We want the electron affinity of Ga3TeSeS (single layer) at 4.20 eV, within 0.02 eV, and need the biaxial strain in its plane that gets us there. Method: PBEsol, program: VASP. The crystal structures were relaxed beforehand with r2SCAN. The available settings are limited to 0, +0.75, +1.5 and +3 %, and the answer must be sought among these.

At +0.75 % the first run comes out at 4.07 eV. That is too low, and one run doesn't show which way to go, so we tried +3 % next. It gives 4.43 eV. Drawing a straight line through the last two points puts the target near +1.56 %. So next is +1.5 %: 4.20 eV. That matches 4.20 eV within the tolerance. Search finished.